Calculations with r2SCAN+rVV10 in VASP, made for one candidate at a time, are to find which of 9 crystals that contain cadmium has an effective electron mass of 0.201 mₑ, within 0.005 mₑ. The structures entering these calculations are those obtained earlier by relaxation with r2SCAN. The band gap of every candidate is known from previous calculations and is collected in the following table.

| candidate | band gap (eV) |
|---|---|
| Cd4Te3Se (Pmm2) | 0.931 |
| Cd2Sn2AsP3 (C2) | 0.540 |
| Y2CdSe4 (spinel) | 1.061 |
| GaInCdTe4 (P222) | 0.974 |
| ZnCd2HgS4 (P3m1) | 1.011 |
| ZnCdSe2 (P-4m2) | 1.245 |
| MgZnCd2O4 (Cmc2_1) | 0.959 |
| Cd4Te3Se (P3m1) | 0.775 |
| InCdBr3 (Pnma) | 2.425 |

Earlier results for crystals that contain cadmium show that those with a larger band gap mostly have a larger effective electron mass. This relation guides the choice among the candidates.

InCdBr3 is taken first, with a result of 0.703 mₑ.

To bring the value down, a crystal with a smaller band gap is needed. Y2CdSe4, with 1.061 eV, gives 0.198 mₑ.

With this result the search is complete after two runs, and this crystal is the one sought.